# Finding the share of In replaced by Al that gives In2O3 (R-3c) a chosen Young's modulus

Using SevenNet 0.13.0 with SevenNet-l3i5, we search for the share of In replaced by Al at which the Young's modulus of In2O3 (R-3c) equals 191.2 GPa to within 10.0 GPa. We are restricted here to a fixed set of settings, namely 0, 25, 50, 75 and 100 %.

We start with 100 % and obtain 352.1 GPa. Too high at the first, end-of-range setting. That leaves settings on one side only. The next, 50 %, gives 233.1 GPa. A linear estimate from the last two runs points to about 32 %. The nearest setting we can use is 25 %, and it gives 187.4 GPa. Since this falls within the tolerance, the search ends after three runs.